Screening crystals of space group P-6m2 by density

One candidate at a time, calculations with PET-MAD-S 1.6 in UPET determine the density until one of 10 crystals of space group P-6m2 gives 3.604 g/cm³ within 0.200 g/cm³. The candidates and their known mean atomic masses are as follows.

| candidate | mean atomic mass (u) |
|---|---|
| Cr4AlGaC2 | 41.09 |
| Sc5Al3N8 | 26.11 |
| AlGaIn2Sn8P4 | 87.50 |
| Nb4AlSiN2 | 56.84 |
| In2Bi3Sb | 163.06 |
| VWN2 | 65.70 |
| Nb2Mo3N5 | 54.37 |
| Ti2P4Se | 42.66 |
| Li2NbAgO4 | 34.83 |
| Rb4PF | 65.31 |

For crystals of space group P-6m2, earlier results link a higher mean atomic mass to a higher density in most cases. The choice of the next candidate follows this trend.

Nb2Mo3N5 comes first and gives 8.668 g/cm³. The result exceeds the target. The search moves to a lower mean atomic mass and takes Sc5Al3N8 (26.11 u), which gives 3.573 g/cm³. Sc5Al3N8 meets the target with 3.573 g/cm³, after two runs.